The aim is to find the pressure that brings the volume per atom of Sb2Te2S (Cm) to 25.978 Å³, to within 0.200 Å³. Calculations use rev-vdW-DF2 in VASP. Only the settings 0, 1.5, 3, 4.5 and 6 GPa are available for runs.

A first run at 0 GPa returns 30.184 Å³.
Next comes 1.5 GPa, chosen because pressure lowers the volume per atom and the value so far is too high. This run gives 28.635 Å³.
The linear estimate from the last two runs is about 4.1 GPa. At 4.5 GPa, the nearest setting available, the result is 26.733 Å³.
Linearly, the last two runs point to about 5.7 GPa. Running at 6 GPa, the nearest available, yields 26.050 Å³.
That is close enough to the target of 25.978 Å³, and the search stops here.